Elastic constant C44 among crystals of the CsCl type

The question considered here is which of 9 crystals of the CsCl type has an elastic constant C44 of 153 GPa, within 5 GPa. The elastic constant C44 is calculated for one candidate at a time with AM05 in SIESTA.

Earlier calculations provide the formation energy for every candidate. These values are given in the following table.

| candidate | formation energy (eV/atom) |
|---|---|
| AlCo | -0.635 |
| HfAu | -0.442 |
| HfCu | -0.082 |
| YAu | -0.840 |
| NaCd | 0.018 |
| NaAg | 0.142 |
| LuAu | -0.854 |
| NaZn | 0.334 |
| FeCo | -0.023 |

The choice follows a trend seen in earlier results for crystals of the CsCl type, in which a higher formation energy mostly goes with a lower elastic constant C44.

For NaZn, the first candidate, the calculation yields 27 GPa.

This is too low, so a crystal with a lower formation energy is taken next: AlCo, whose formation energy is -0.635 eV/atom. It gives 155 GPa.

This crystal therefore meets the requirement, and the search ends.